Which of these 8 crystals that contain phosphorus has an elastic constant C12 of 75.5 GPa, give or take 2.0 GPa? One candidate at a time, PET-OMat-S calculations in UPET answer that.

The table below lists the mean nearest-neighbour distance of each candidate, as known from earlier calculations.

| candidate | mean nearest-neighbour distance (Å) |
|---|---|
| Al2AsP (P-4m2) | 2.42 |
| In5B2As3P4 (R3m) | 2.38 |
| Cu2SiSnP4 (I-4) | 2.31 |
| BaZrPI (R3m) | 2.87 |
| Mg4PbBi2P2 (P4/mmm) | 2.74 |
| In3SbP2 (P3m1) | 2.64 |
| B6PN5 (R3) | 1.62 |
| Zn6AsP3 (R-3m) | 2.48 |

The choice is guided by a trend seen in earlier results for crystals that contain phosphorus: a larger mean nearest-neighbour distance mostly goes with a lower elastic constant C12. The first candidate is Al2AsP, and its elastic constant C12 comes out as 28.2 GPa. With the last result too low, B6PN5 follows (mean nearest-neighbour distance 1.62 Å, which is smaller), and it gives 132.2 GPa. Too high. Moving to a larger mean nearest-neighbour distance, the next candidate is Cu2SiSnP4 at 2.31 Å, giving 76.2 GPa. This crystal matches 75.5 GPa within tolerance, which ends the search.